### The Young's modulus of MgO (rock salt) and the pressure that delivers it

The question is simple: for which pressure does the Young's modulus of MgO (rock salt) come to 319.7 GPa, within a margin of 2.0 GPa? Calculations with PBEsol in Quantum ESPRESSO 7.5 supply the answer. The calculations can only be run at a fixed set of settings, however: 0, 1.5, 3 and 4.5 GPa.

The first run, at 0 GPa, gives 296.4 GPa. The search began at an extreme setting, and the result came out too low. That leaves settings on one side only. Trying 1.5 GPa next gives 305.4 GPa.

A linear estimate from the last two runs points to roughly 3.9 GPa, so the next run is at 4.5 GPa, the nearest available, giving 322.8 GPa. Since the results at 1.5 GPa and 4.5 GPa bracket the target, we try 3 GPa, which sits between them, and obtain 314.2 GPa. The target of 319.7 GPa falls in the gap between two neighbouring settings, 3 GPa and 4.5 GPa, and neither result is within the tolerance. The search therefore stops with 4.5 GPa as the closest, at 322.8 GPa. Drawing a straight line between the two results suggests the target would be met at about 4.0 GPa.